Which of 9 crystals that contain lead reaches a minimum direct gap of 1.068 eV, within 0.080 eV? TASK calculations in VASP 6.6.1 test one candidate at a time. All crystal structures had been relaxed with another method, HSE06, before these runs. The table gives the known mean atomic mass for every candidate.

| candidate | structure | mean atomic mass (u) |
|---|---|---|
| CsRbPb2Br6 | P4/mmm | 111.2 |
| ZnPb4Te5 | C2/m | 153.2 |
| HgPb4Te5 | C2/m | 166.7 |
| MgSnPbSe3 | P3m1 | 97.9 |
| CdPb4Te5 | C2/m | 157.9 |
| PbTe | NiAs type | 167.4 |
| PbTiO3 | P4mm | 60.6 |
| SiPbO4 | F-43m | 49.9 |
| PbTe | rock salt | 167.4 |

Earlier results for crystals that contain lead show that a higher mean atomic mass mostly goes with a smaller minimum direct gap, which guides the choice. First candidate: CsRbPb2Br6, with a minimum direct gap of 3.072 eV. To come down, the next choice is PbTe (NiAs type), whose mean atomic mass of 167.4 u is higher. It gives 1.069 eV. This crystal is the one the search was looking for.